LDA calculations with FLEUR locate the biaxial strain in the (0001) plane giving W2Mo2SeS7 (P3m1) a minimum direct gap of 1.378 eV (tolerance 0.020 eV). All crystal structures had been relaxed with PBE+D3(BJ) prior to these calculations. The accessible settings are restricted to -2, -1, 0 and +1 %.

A first calculation at 0 % yields 1.093 eV. Since the result is too low and a single run fixes no direction, -1 % is tried next and gives 1.230 eV.

Linear estimation puts the target at about -2.1 %. The nearest setting available is -2 %, giving 1.374 eV. This is within tolerance of the target, and no further runs are needed.